## The density of MgCuO2 (P-6m2) as a function of biaxial strain in the (0001) plane

At what biaxial strain in the (0001) plane would the density of MgCuO2 (P-6m2) reach 4.39 g/cm³, within 0.01 g/cm³? Calculations with PET-OMat-S in UPET were used to find out. Only a fixed set of settings was available for the simulations: -1, 0, +1 and +2 %.

At -1 %, the starting point, the result was 4.50 g/cm³. With the current value too high, the search drew on a basic fact: stretching a crystal usually lowers its density. Following it, the next run was made at 0 % and gave 4.45 g/cm³. A straight line through the last two runs reached the target at about +1.2 %. The nearest available setting was +1 %, which gave 4.39 g/cm³. The value was within the tolerance of the target, which ended the search after three runs.